I looked for the biaxial strain in the (001) plane at which Ni3PtSi4 (Pm) has a density of 7.632 g/cm³, allowing 0.006 g/cm³ either way, and used PBE in CP2K for every run. The settings are limited to -0.5, 0, +0.5 and +1 %, so any run has to use one of them.

I started at 0 %, which gave 7.704 g/cm³.

At this point the result was too high. It is known that stretching a crystal usually lowers its density, and that told me which side to search on. The next setting was +1 %, with a result of 7.630 g/cm³. Since this lies within the tolerance, no further runs were needed. The search took two runs in total.